Goal of this workflow: a volume per atom of 16.29 Å³ (within 0.10 Å³) for Ge2N2O (Cmc2_1), reached by adjusting the share of Ge replaced by Ti. Each run is an r2SCAN calculation in the unnamed plane-wave code. Only the following settings are available for runs: 0, 25, 50, 75 and 100 %.

The first run, at 50 %, gives 15.37 Å³.

That is too low, and one run does not tell us which way to go, so we try 0 % next. It gives 13.80 Å³.

The last two results, joined by a straight line, point to about 79 %. Running at the nearest available setting, 75 %, gives 15.84 Å³.

A linear estimate from the last two runs suggests 92 %. The nearest setting on offer is 100 %, and it gives 16.36 Å³.

This meets the target within the tolerance. The search took four runs in total.